I look for the share of Se replaced by S that gives Cd4TeSe3 (Pmm2) a density of 5.54 g/cm³, within 0.03 g/cm³. Method: PBEsol, run in VASP. The available settings are 0, 33.3, 66.7 and 100 %, and nothing in between.

The first run, at 66.7 %, gives 5.38 g/cm³.

The value is too low, and one run gives no direction. Second run at 33.3 %: 5.55 g/cm³.

This is close enough to 5.54 g/cm³. The search ends after two runs.

An interpolation between runs puts 5.54 g/cm³ at about 35.3 %.